I want to find the pressure at which Ga3Sb2P (P3m1) has a density of 5.111 g/cm³, within 0.020 g/cm³. For this, I run PBE calculations in VASP 6.6.1. I can run the calculations only at the following settings: 0, 1.5, 3 and 4.5 GPa.

The first run, at 0 GPa, gives 4.984 g/cm³. The result so far is too low. Since pressure raises the density, I move to 1.5 GPa, which gives 5.123 g/cm³. The result lies within the tolerance. I end the search after two runs.